Our goal: tune the share of Se replaced by Te until the lattice parameter c of InCuSeS (P1) comes to 8.07 Å, to within 0.01 Å. Each run is an HSE06 calculation done in the unnamed plane-wave code. Keep in mind that runs are possible only at 0, 25, 50, 75 and 100 %, and at no other setting.

The first run is at 50 %, and it gives 8.23 Å. The result is too high, and we need a second point to know which way to move. At 0 % we get 8.07 Å. Close enough, so no further runs are needed.